The mean nearest-neighbour distance of Na2Au2TeSe (P4mm) is to be brought to 2.9205 Å, within 0.0020 Å, by adjusting the pressure. Each run is a PET-MAD-S 1.6 calculation in UPET. Runs can be performed only at 0, 0.5, 1 and 1.5 GPa.

The initial run is made at 0 GPa and gives 2.9524 Å. It is known that pressure usually brings the atoms closer together. With the current value too high, the appropriate next setting is therefore 0.5 GPa, giving 2.9412 Å. From the last two runs, a linear estimate puts the target at about 1.42 GPa. At 1.5 GPa, the nearest setting to this, the result is 2.9218 Å. This falls within the tolerance of the target, so the search ends.